To find the biaxial strain in the (001) plane at which Ti2ZnPd (P4/mmm) has a maximum zone-centre phonon frequency without LO shift of 248 cm⁻¹ (within 1 cm⁻¹), I ran a series of PBEsol calculations with the unnamed plane-wave code. Runs are only possible at -3, -2, -1 and 0 %, so the answer has to come from one of those settings.

The first run, at 0 %, gives 256 cm⁻¹. The first run used the setting at the very end of the range, and its result was too high, so the search continued with the settings on the only side left, beginning with -1 %. It gave 252 cm⁻¹. A linear estimate from the last two results points to roughly -2.0 %. Running at -2 %, the nearest setting to that, gives 248 cm⁻¹. That meets the target within the tolerance, so we can stop here.